The maximum zone-centre phonon frequency without LO shift of NiSi2 (fluorite) as a function of strain along [001] under uniaxial stress

Using revPBE in SIESTA 5.4.2, I searched for the strain along [001] under uniaxial stress that brings the maximum zone-centre phonon frequency without LO shift of NiSi2 (fluorite) to 350.54 cm⁻¹, within 2.00 cm⁻¹. The available settings are -3, -2, -1 and 0 %. No runs are possible between or beyond these values.

The search began at 0 %, with a result of 312.57 cm⁻¹. My first run used a setting at one end of the available range, and its value was already too low. That left only the settings on one side, so I ran −1 % next, which gave 330.28 cm⁻¹. Drawing a straight line through the last two results, I expected the target near −2.1 %. The closest setting I could use was −2 %, which gave 334.29 cm⁻¹. The last step went the right way but not far enough, so I went on to −3 %. It gave 349.58 cm⁻¹. Since this lies within the tolerance, no further runs were needed. The search took four runs in total.